Which of 11 sheets that contain phosphorus has a band gap of 0.449 eV, within 0.080 eV? To find out, we calculate the band gap for one candidate after another with PBE in CP2K. For each candidate, the mean nearest-neighbour distance is known from earlier work, and the table below summarises it.

| candidate | mean nearest-neighbour distance (Å) |
|---|---|
| B3P2N | 1.60 |
| B3PN2 | 1.54 |
| Al3P2N | 1.97 |
| TaNbIn2P4Br4 | 2.55 |
| Cr2AsPS8 | 2.18 |
| Fe2PCl | 2.35 |
| BiPTe2Se | 2.89 |
| AlPS4 | 2.11 |
| Ga3P2N | 2.00 |
| TaInPCl | 2.53 |
| GaP | 2.27 |

Earlier results for sheets that contain phosphorus show that those with a larger mean nearest-neighbour distance mostly have a smaller band gap, and this guides which candidate to try next.

1. The search begins with GaP, at 1.088 eV.
2. That is too high, so a crystal with a larger mean nearest-neighbour distance is next: TaNbIn2P4Br4, whose mean nearest-neighbour distance is 2.55 Å. It gives 0.425 eV.

This crystal therefore fulfils the search, which ends after two runs.